This entry determines, by PBEsol calculations in GPAW 26.7.0, the biaxial strain in the (001) plane at which ZrSiS (P4/nmm) attains an in-plane stress of 3.912 GPa within 0.700 GPa. The available settings are limited to -2.4, -1.2, +1.2 and +2.4 %. No other settings can be run.

The run at -2.4 % comes first and gives -7.444 GPa.

The value so far is too low. Since more stretching needs more tensile stress, I move to +1.2 %, which gives 3.598 GPa. This result lies close enough to 3.912 GPa, and the search ends after two runs.